Which of 11 crystals of space group P-4m2 has a band gap of 1.71 eV, within 0.08 eV, is settled here by calculating the candidates one after another with revPBE in Elk. The crystal structures had been relaxed beforehand with PBEsol. The mean atomic mass is already known for every candidate and is listed below.

| candidate | mean atomic mass (u) |
|---|---|
| InAlSb2 | 96.33 |
| ScNbO4 | 33.64 |
| AlGa2InP4 | 50.64 |
| In2AsP | 83.88 |
| ZrNbO4 | 41.35 |
| AlSbP2 | 52.67 |
| NbInO4 | 45.29 |
| AlGa3As2P2 | 55.99 |
| YNbO4 | 40.97 |
| AlInP2 | 50.94 |
| Ga2AsP | 61.34 |

Earlier results for crystals of space group P-4m2 show that those with a higher mean atomic mass mostly have a smaller band gap. This guides the choice among the candidates.

For AlGa2InP4, the first candidate, the band gap comes out as 1.51 eV. Since the value is too low, a crystal with a lower mean atomic mass is chosen next. This is ZrNbO4, with 41.35 u, and it gives 0.00 eV. Against the rule of thumb, ZrNbO4 lands further from the target, which shows that mean atomic mass alone does not decide the outcome. The search goes on. Next comes ScNbO4, chosen for its lower mean atomic mass of 33.64 u because the last result was too low, and it yields 1.91 eV. Linear estimation from the last two results gives a mean atomic mass of about 34.45 u. Of the remaining crystals, YNbO4, at 40.97 u, lies nearest, and it yields 1.73 eV. With this result inside the tolerance, the search among crystals ends after four runs.